### Finding the biaxial strain in the (001) plane that gives Zn5Pt3 (Pmm2) the wanted volume per atom

The question was which biaxial strain in the (001) plane brings the volume per atom of Zn5Pt3 (Pmm2) to 15.072 Å³, give or take 0.020 Å³. I answered it with PBE runs in VASP. The calculations can only be done at -0.75, 0, +0.75 and +1.5 %, so those are the values to pick from.

First I tried 0 %. The result was 14.825 Å³. The value is too low. From physics, stretching a crystal usually gives it more volume. So the next run uses +1.5 %. The result is 15.060 Å³. This lies within the tolerance of the target. The search took two runs.